Goal: a band gap of 1.140 eV (tolerance 0.030 eV) for MgSn5O6 (P4mm), by adjusting the biaxial strain in the (001) plane. Method: HSE06@PBE in GPAW 26.7.0. I took the structures from an earlier relaxation at the rev-vdW-DF2 level. Only the settings -1.5, 0, +1.5 and +3 % are open to me for calculations.

The first run, at +3 %, gave 1.584 eV. I started at the end of the available range and got a value that was too high. That leaves only the settings on one side, and I continued with +1.5 %, which gave 1.362 eV. The linear estimate from the two latest runs is 0.0 %. Taking the nearest setting, 0 %, I obtained 1.134 eV. The result lies within the tolerance of the target, so no further runs are needed.